We want to find the thickness of a hydrogen-capped film with (111) faces at which Si (diamond) has an electron affinity of 3.514 eV, to within 0.010 eV. The calculations are done with HSE06@PBE in GPAW. All structures come from a preceding relaxation carried out with PBE. Keep in mind that calculations are possible at 9.5, 12.6, 15.8 and 18.9 Å and at no other settings.

The first run, at 9.5 Å, gives 3.419 eV. The first run used a setting at one end of the available range, and its result came out too low. Only settings on one side are left to try, so the next run uses 12.6 Å. It gives 3.512 eV. This lies within the tolerance around the target of 3.514 eV, so the search ends after two runs.